Our aim is to find the biaxial strain in the (100) plane at which SrCaGa2H2F8 (I4/mmm) has a density of 3.715 g/cm³, within 0.010 g/cm³. To this end we carry out a series of PBEsol calculations in VASP. The calculations, however, can be carried out only at -2, -1, 0, +1 and +2 %, so any answer has to come from among these settings.

The search opens with a run at +2 %, which gives 3.669 g/cm³. So far the result is too low. Physics tells us that stretching a crystal usually lowers its density, and following that hint we move to 0 %, where the value comes out at 3.765 g/cm³.

By a linear estimate from the last two runs, the target should lie at about +1.0 %. The run at +1 %, the nearest setting available, gives 3.716 g/cm³. That falls within the tolerance, so no further runs are needed, and the search is complete after three runs.